### The biaxial strain in the (001) plane at which GeSn3 (P-4m2) reaches a target maximum zone-centre phonon frequency without LO shift

Which biaxial strain in the (001) plane yields a maximum zone-centre phonon frequency without LO shift of 204.2 cm⁻¹ (within 0.5 cm⁻¹) for GeSn3 (P-4m2)? We answer with PW91 calculations in VASP. Only -2.4, -1.6, -0.8 and 0 % are available as settings for the runs.

We start at 0 % and obtain 197.2 cm⁻¹.

The run at the extreme setting returns a value below the target. This leaves settings on one side only, and the next candidate there is -1.6 %. It yields 204.2 cm⁻¹. This matches the target 204.2 cm⁻¹ within the tolerance, so no further run is needed. The search uses two runs.